**Selection of a crystal by maximum zone-centre phonon frequency without LO shift from crystals that contain nickel**

Which of 8 crystals that contain nickel has a maximum zone-centre phonon frequency without LO shift of 198.2 cm⁻¹ within 5.0 cm⁻¹ is determined by MACE-MPA-0 calculations in MACE, one candidate at a time. Earlier calculations provide the mean nearest-neighbour distances below for the candidates.

| candidate | mean nearest-neighbour distance (Å) |
|---|---|
| ZrNiSi2 (Pmc2_1) | 2.4514 |
| CoNi3Pd4 (R3m) | 2.5786 |
| Ni5AgAu7Sn3 (Amm2) | 2.6822 |
| GaNi2Bi (Pmn2_1) | 2.5239 |
| Ni3PdSi4 (R3) | 2.3716 |
| Ta3Ni (Cu3Au type) | 2.8206 |
| Fe5Ni (Cmmm) | 2.4752 |
| MnFeCoNi (P2/m) | 2.5047 |

The choice is guided by earlier results for crystals that contain nickel: where the mean nearest-neighbour distance is larger, the maximum zone-centre phonon frequency without LO shift is mostly lower.

First, ZrNiSi2 is calculated: 326.5 cm⁻¹.

Too high, so we move to a larger mean nearest-neighbour distance: Ni5AgAu7Sn3, with 2.6822 Å, gives 196.7 cm⁻¹.

This is within tolerance of the target, 198.2 cm⁻¹, so this crystal is the one sought. The search took two runs.